Which biaxial strain in the (100) plane gives MgZnO2 (Pmma) a band gap of 1.320 eV, within 0.020 eV, is determined here by calculations with PBE+D3(BJ) in CP2K 2026.2. Runs could be performed at -2, -1, 0, +1 and +2 % and at no other settings.

To begin with, a run at -2 % gives 1.589 eV. With the first run placed at the extreme end of the range and its result too high, the search could only move in one direction. -1 % was therefore tried next, giving 1.493 eV. A straight line through the last two runs reaches the target at about +0.8 %. The nearest available setting is +1 %, which gives 1.330 eV. Since this is within the tolerance of the target value, the search was complete after three runs.